**Search for a target electron affinity among films with (010) faces**

From a set of 9 films with (010) faces, a crystal with an electron affinity of 4.93 eV, within 0.08 eV, is to be found. For this, LDA calculations in GPAW are carried out on one candidate after another. Prior to these calculations, the structures had been relaxed with PBEsol.

The following table gives, for each candidate, the band gap taken from earlier calculations.

| candidate | crystal structure | film | band gap (eV) |
|---|---|---|---|
| AlIn2P3(010) | Cc | 6.1 Å | 0.54 |
| NaHO(010) | P2_1/m | 8.4 Å | 2.65 |
| ZnBe2CdTe3Se(010) | Cm | 4.1 Å | 2.80 |
| ZrHfSO3(010) | – | 10 Å, S at the surface | 2.27 |
| MgSnO2(010) | P2_1/m | 7.0 Å | 1.70 |
| Cs2RbKS6(010) | Cm | 11.4 Å | 1.33 |
| Sb4Te3Se3(010) | C2/m | 4.1 Å | 1.24 |
| SrSnS3(010) | Pnma | 3.9 Å | 2.41 |
| Ga5Sb4As(010) | Cm | 8.5 Å | 0.64 |

Earlier results show a trend for films with (010) faces: those with a larger band gap mostly have a smaller electron affinity. Candidates are chosen with this in mind.

1. Beginning with ZnBe2CdTe3Se(010), the calculation yields an electron affinity of 2.97 eV.
2. To bring the result up, a candidate with a smaller band gap is needed. The next calculation is for Sb4Te3Se3(010), with a band gap of 1.24 eV, and gives 3.73 eV.
3. Since the value falls short of the target, the next candidate should have a smaller band gap. The calculation for AlIn2P3(010), whose band gap is 0.54 eV, gives 4.97 eV.

This satisfies the tolerance, so the crystal is the one sought. The search required three runs in total.